To find the biaxial strain in the (0001) plane for which the volume per atom of Lu3Mn3Ga2Si (P-6) equals 16.73 Å³ within 0.02 Å³, we run a series of PBEsol calculations in VASP. We can run calculations at -3, -2, -1 and 0 %, and at no other settings.

The first run, at 0 %, gives 17.22 Å³. So far the value is too high. Since stretching a crystal usually gives it more volume, the next run moves to the side that this points to, with −2 %, and gives 16.91 Å³. A linear estimate from the last two results puts the target near −3.2 %. We therefore run at −3 %, the closest available setting, and obtain 16.74 Å³. With 16.74 Å³ at −3 %, the target of 16.73 Å³ is reached, after three runs.